We want the biaxial strain in the (100) plane at which Fe2BiSbO6 (Cm) has an in-plane stress of -2.5 GPa, to within 0.2 GPa. The runs use SevenNet-0 in SevenNet. The available settings are -2, -1, +1 and +2 %. There are no runs at any other setting.

First run, at -1 %: -1.2 GPa.

We know that more stretching needs more tensile stress. With the current value too high, that points to -2 %, and the run there gives -2.5 GPa.

This lies within the tolerance of the target, and the search is done.